Suppose we need the change in volume per atom of Al2AsP (R3m) to be −0.7 %, within 0.1 %. Calculations with PBE in VASP tell us which pressure achieves this. Calculations are available only at the following settings: 0.5, 1, 1.5 and 2 GPa.

At 2 GPa, the first run gives −2.5 %. The opening run was placed at the edge of the range of settings. Its result fell short of the target, which leaves only the settings on one side to explore. Moving to 1.5 GPa gives −1.9 %. A linear estimate from the last two points puts the target near 0.50 GPa, so we run at 0.5 GPa, the closest setting, and obtain −0.7 %. Since this agrees with −0.7 % within the tolerance, the search is complete after three runs.

It is useful to see these runs side by side, so the table below repeats each of them in the order in which it was made.

| pressure (GPa) | change in volume (%) |
|---|---|
| 2 | −2.5 |
| 1.5 | −1.9 |
| 0.5 | −0.7 |